Search over 11 crystals of space group Cmmm for a net spin moment per atom of 1.768 μB within 0.050 μB. Method: LDA in VASP 6.6.1, one candidate per run. The crystal structures were relaxed beforehand with PBEsol. The table lists the density of states near the Fermi level of every candidate, as known from earlier calculations.

```
candidate,DOS within 0.2 eV of the Fermi level (states/eV per atom)
VCrS4,0.78
Mn3Zn4Cu,0.73
Mn3Zn4Au,0.68
Fe2CoRh,1.14
Mn3Zn4Ag,0.73
Fe2CoAg,0.70
Mn3Zn4Ni,0.75
MnCu3,0.51
MnFe3,1.21
FeCo,1.11
Fe2CoIr,1.01
```

The choice is guided by earlier results for crystals of space group Cmmm: a higher density of states near the Fermi level mostly means a larger net spin moment per atom.

First: Mn3Zn4Ag, giving 1.017 μB.

The result is too low. Fe2CoIr, with the higher density of states near the Fermi level of 1.01 states/eV per atom, follows and gives 1.772 μB.

The result meets 1.768 μB within the tolerance, and this crystal is the one looked for.